At which pressure does the band gap of MgO (rock salt) reach 4.567 eV, within 0.020 eV? PBE calculations in GPAW answer this. The available settings are 0, 1.5, 3, 4.5 and 6 GPa, and no others.

A first calculation at 3 GPa yields 4.663 eV. That is too high, and one run does not show which way to go, so a second run follows at 4.5 GPa: 4.750 eV. A straight line through the last two results points to roughly 1.3 GPa. We take 1.5 GPa, the nearest setting available, and get 4.574 eV. The result is close enough to 4.567 eV, and the search ends here.